The task is to find the pressure at which the volume per atom of YInPt2P (P4/nmm) reaches 17.97 Å³, within 0.08 Å³. We answer this with PET-OMAD-S calculations in UPET 0.3.1. The workflow can run calculations only at 0, 5, 10 and 15 GPa.

A first run at 5 GPa yields 18.48 Å³.

The current value is too high. Since pressure lowers the volume per atom, the next setting has to lie on the side that corrects this, which is 10 GPa. It gives 17.92 Å³.

Since this is close enough to 17.97 Å³, within the tolerance, no further runs are needed. The search took two runs in total.